## Locating the biaxial strain in the (001) plane at which Cu3AsS4 (Pmn2_1) reached the desired strain normal to the plane

The question was at which biaxial strain in the (001) plane the strain normal to the plane of Cu3AsS4 (Pmn2_1) would reach -0.777 %, within 0.080 %. Calculations with PET-MAD-S 1.6 in UPET 0.3.1 were used to answer it. Calculations could be performed at -1.5, -0.75, +0.75 and +1.5 %, and at these settings alone.

The search began at +0.75 %, where the value came out at -0.409 %.

The current result was too high. As a crystal that is stretched in a plane usually gets thinner across it, the setting was moved to +1.5 %, where the value came out at -0.817 %.

Since the value was within the tolerance, the search concluded, having required two runs in all.